WS2 (single layer): setting the work function by varying the biaxial strain in its plane

For WS2 (single layer), the biaxial strain in its plane is sought at which the work function comes to 5.478 eV (within 0.010 eV). Calculations with PBE in VASP were used for this. The available settings are limited to -2, -1, +1 and +2 %.

A first calculation was made at −1 %, giving 5.534 eV. As the result is too high and the direction is not yet clear from one point, +2 % was tried as well. This gives 5.681 eV. A linear estimate from the last two runs puts the target at about −2.1 %. The closest setting available, −2 %, was used and gives 5.477 eV. That lies within the tolerance, and no further runs were needed.